Which biaxial strain in the (001) plane gives GaP (zinc blende) the in-plane stress we want

Take GaP (zinc blende). Which biaxial strain in the (001) plane gives it an in-plane stress of −1.143 GPa, to within 0.200 GPa? We'll find out by running PBE+rVV10L in VASP 6.6.1. We can't pick any setting we like. We can run at -1.5, -0.75, +0.75 and +1.5 %, and only there.

First run: −1.5 %. Result: −2.131 GPa. The last value was too low. We know more stretching needs more tensile stress. That tells us the side to search. +0.75 % is next, and it gives 0.983 GPa.

The straight line through the last two results reaches the target near −0.79 %. So next is −0.75 %, the closest we have. That gives −1.036 GPa. Close enough to −1.143 GPa. We can stop.